The aim of this search is to find which of 13 films with (11-20) faces has a surface energy of 2.87 J/m², within 0.10 J/m². The surface energy is calculated with r2SCAN in VASP for one candidate at a time. Earlier calculations provide the mean nearest-neighbour distance of each candidate, and the table below summarises them.

```
candidate,crystal structure,film,mean nearest-neighbour distance (Å)
LaHg2(11-20),P6/mmm,7.5 Å,3.10
HfB2(11-20),P6/mmm,6.3 Å,2.00
Al4SbAsP2(11-20),R3m,10.1 Å,2.39
TiTaC(11-20),P3m1,6.1 Å,2.07
CdHgSeS(11-20),R3m,4.3 Å,2.51
NbAlN2(11-20),R-3m,4.3 Å,2.03
GePb3C2(11-20),P3m1,5.9 Å,2.18
NbVC(11-20),P3m1,7.5 Å,2.02
AlGa4As5(11-20),R3m,6.0 Å,2.44
HfSiC2(11-20),R3m,4.9 Å,1.92
Ba2TlPCl2(11-20),P-6m2,4.4 Å,3.01
Sn3TeSe2(11-20),P-3m1,8.7 Å,2.80
Al3NiCu(11-20),P-3m1,4.1 Å,2.42
```

Earlier results for films with (11-20) faces indicate that a larger mean nearest-neighbour distance mostly goes together with a lower surface energy. The choice of candidates was based on this.

1. Starting with HfB2(11-20), the calculated surface energy is 3.72 J/m².
2. As this is above the target, the next candidate is GePb3C2(11-20), whose mean nearest-neighbour distance of 2.18 Å is larger. Its calculation yields -0.03 J/m².
3. By a linear estimate from the last two runs, the target lies at a mean nearest-neighbour distance of about 2.04 Å. The calculation for the nearest remaining candidate, NbAlN2(11-20) with 2.03 Å, gives 2.92 J/m².

This crystal is therefore the one that was sought, found after three runs.